**Search of crystals that contain molybdenum for a specified value of density**

Calculations with LDA in GPAW are carried out on 15 crystals that contain molybdenum, one at a time, to find one with a density of 15.864 g/cm³, within 0.500 g/cm³. For all candidates, the mean atomic mass is available in advance. The values are as follows.

| candidate | mean atomic mass (u) |
|---|---|
| Mo2C (Pbcn) | 67.97 |
| Al5Mo (P6_322) | 38.48 |
| Ga6Mo (Fm-3m) | 73.47 |
| TaMo3 (Fm-3m) | 117.20 |
| CoMo (CsCl type) | 77.44 |
| MoF6 (Im-3m) | 29.99 |
| MoC (NiAs type) | 53.98 |
| Ta3Mo (P4/mmm) | 159.70 |
| AlMo3 (Pm-3n) | 78.71 |
| CaMoS4 (I4_1/a) | 44.04 |
| TaMo3 (Cmmm) | 117.20 |
| W2MoSi5Ge (Fmm2) | 75.19 |
| Ti2AlMo (Heusler) | 54.67 |
| NbWMo2S8 (P-6m2) | 60.43 |
| Ta3Mo (Fm-3m) | 159.70 |

The selection of candidates is guided by earlier results for crystals that contain molybdenum, in which a higher mean atomic mass mostly goes with a higher density.

The first candidate is NbWMo2S8, whose density comes out as 5.837 g/cm³. This is too low, so a crystal with a higher mean atomic mass is chosen next: Ta3Mo (P4/mmm), with a mean atomic mass of 159.70 u. It gives 16.016 g/cm³. With this result the search is complete after two runs. The crystal matches 15.864 g/cm³ within the tolerance.